# Matching a wanted basal-plane phonon-limited resistivity at 300 K within crystals of space group P-6m2

Goal: find, among 14 crystals of space group P-6m2, one with a basal-plane phonon-limited resistivity at 300 K of 13.1 μΩ cm (±2.0 μΩ cm). Each candidate is calculated in turn with r2SCAN in the unnamed plane-wave code.

Previous calculations provide the Drude plasma energy for each candidate, listed below.

| candidate | Drude plasma energy (eV) |
|---|---|
| Mo2SiP | 4.44 |
| TiTaN2 | 4.34 |
| NbWC2 | 4.49 |
| AlRu5 | 5.95 |
| NiRu5 | 7.18 |
| Nb2P3 | 3.03 |
| HfTaN2 | 4.47 |
| TaNb2CN2 | 3.97 |
| ZrTiN2 | 4.37 |
| Mo2AlC | 4.38 |
| V2CN | 5.21 |
| Mo2GeC | 4.09 |
| InAu2Sb | 6.32 |
| ZrTaN2 | 4.41 |

For crystals of space group P-6m2, previous calculations show Drude plasma energy and basal-plane phonon-limited resistivity at 300 K mostly moving in opposite directions: a higher Drude plasma energy, a lower basal-plane phonon-limited resistivity at 300 K. The choice follows from that.

1. Starting with NiRu5: 10.1 μΩ cm.
2. Fell short. Next, InAu2Sb, whose Drude plasma energy is lower at 6.32 eV, gives 14.4 μΩ cm.

So this one matches 13.1 μΩ cm, and the search ends here.